The biaxial strain in the (010) plane at which Ta3Mo5 (Pmmm) reaches the target volume per atom

The aim is to find the biaxial strain in the (010) plane at which Ta3Mo5 (Pmmm) has a volume per atom of 16.218 Å³, to within 0.060 Å³. Each run uses PET-MAD-S 1.6 in UPET. The accessible settings are limited to -3, -1.5, 0, +1.5 and +3 %.

Starting at 0 %, the calculation returns 16.491 Å³.

So far the result is too high. It is known that stretching a crystal usually gives it more volume. The search therefore moves to −3 %, which gives 15.904 Å³.

By a linear estimate from the two most recent runs, the target lies at about −1.4 %. At −1.5 %, the nearest available setting, the result is 16.213 Å³.

The target is reached at −1.5 %, which gives 16.213 Å³.